Target: a band gap of 1.674 eV for Cd5HgTe3S3 (Pm), give or take 0.030 eV. The setting to find is the share of Te replaced by Se. Calculations are done with mBJ in VASP 6.6.1. All structures were first relaxed with PBE. The calculations here then started from them. The available settings are 0, 33.3, 66.7 and 100 %. There are no runs at any other setting.

Starting point: 0 %, which gives 1.131 eV. Too low at an extreme setting means the search can only move one way. The next run uses 66.7 % and returns 1.232 eV.

Same direction, one step further: 100 %, with 1.654 eV. That meets the target of 1.674 eV within the tolerance, which ends the search.